Among 13 crystals that contain titanium, we search for an effective electron mass of 0.76 mₑ, with a tolerance of 0.05 mₑ. The effective electron mass is calculated for one candidate after another, with GLLB-SC in GPAW 26.7.0. The relaxation of the structures was done beforehand, with PBE. We already have the band gap for each candidate from earlier calculations. Here they are.

```
candidate   structure  band gap (eV)
TiO2            Fd-3m          5.618
Ti3PtS8          R-3m          0.592
ZrTi2GeO8          P2          4.943
HfTi3O8            Cm          4.021
TiSi3O8          Immm          3.969
TiGeO4           Pmmm          3.189
TiO2           P3_121          5.728
Ba3TiO5        I4/mcm          5.400
ZrTiS4         P4/nbm          1.063
SrTiO3         I4/mcm          3.898
TiTl2CdTe4      I-42m          1.892
Ba2ZrTiO6        Amm2          5.131
BaTiO3           P4mm          3.745
```

For crystals that contain titanium, earlier results show that the band gap and the effective electron mass mostly rise together. So a larger band gap points to a larger effective electron mass. I chose candidates with this in mind.

Our first candidate is ZrTi2GeO8, with a calculated effective electron mass of 1.62 mₑ. The value is too high, so the next crystal needs a smaller band gap. We try ZrTiS4 (1.063 eV) and get 0.76 mₑ. It meets the target within the tolerance. The search needed two runs to find this crystal.